This search looks for the pressure that gives AlB7N8 (P-6m2) a lattice parameter c of 25.976 Å, within 0.100 Å. Each run is a calculation with PET-OMAD-S+D3(BJ) in UPET 0.3.1. Runs were possible at a fixed set of values, namely 0, 1, 2 and 3 GPa.

The search begins at 2 GPa, which gives 25.040 Å. The result is too low. Basic physics says that pressure usually shortens the lattice parameters. This makes 0 GPa the sensible next setting. It returns 26.779 Å.

Drawing a straight line through the last two results points to about 0.9 GPa. The closest setting we can use is 1 GPa. It gives 25.950 Å. That is within the tolerance, so the search ends here.